## MgAuSn (half-Heusler): finding the pressure that gives the wanted mean nearest-neighbour distance

For MgAuSn (half-Heusler), which pressure gives a mean nearest-neighbour distance of 2.781 Å? A result within 0.003 Å counts. We find out with PBE in VASP. Only a fixed set of settings can be run: 0, 1.5, 3, 4.5 and 6 GPa.

First run: at 0 GPa, we get 2.819 Å. The last value was too high. Since pressure usually brings the atoms closer together, the right move is toward 1.5 GPa. The result there is 2.799 Å. A straight line through the last two points meets the target at roughly 2.8 GPa. So we try 3 GPa next. The result is 2.782 Å. That falls within the tolerance. We are done after three runs.